The pressure needed for a set mean nearest-neighbour distance of NbMoN2 (P3m1)

For NbMoN2 (P3m1), find the pressure that gives a mean nearest-neighbour distance of 1.933 Å, within 0.001 Å. Method PBEsol, program Quantum ESPRESSO. The settings are limited to 0, 4, 8 and 12 GPa.

Beginning at 0 GPa: 1.954 Å. So far the value is too high. It is known that pressure usually brings the atoms closer together, so the next run uses 4 GPa and gives 1.946 Å.

By a linear estimate the target lies at about 10.5 GPa. Next run at 12 GPa, the nearest setting: 1.933 Å. That meets the target of 1.933 Å within tolerance after three runs. Search complete.